### Finding the strain along [010] under uniaxial stress at which W4MoC5 (Cm) reaches a target volume per atom

Calculations with r2SCAN in VASP are used to determine the strain along [010] under uniaxial stress at which the volume per atom of W4MoC5 (Cm) equals 10.265 Å³, within a tolerance of 0.009 Å³. Each run must use one of the following settings: -3, -2, -1 and 0 %.

At 0 %, the calculation yields 10.446 Å³. It is known that stretching a crystal usually gives it more volume. With the present value too high, the search therefore continues with −2 %, and the result is 10.323 Å³. A straight line through the last two runs reaches the target at about −2.9 %. The nearest available setting is −3 %, which gives 10.262 Å³. With this value the target of 10.265 Å³ is met within the tolerance, and the search is finished.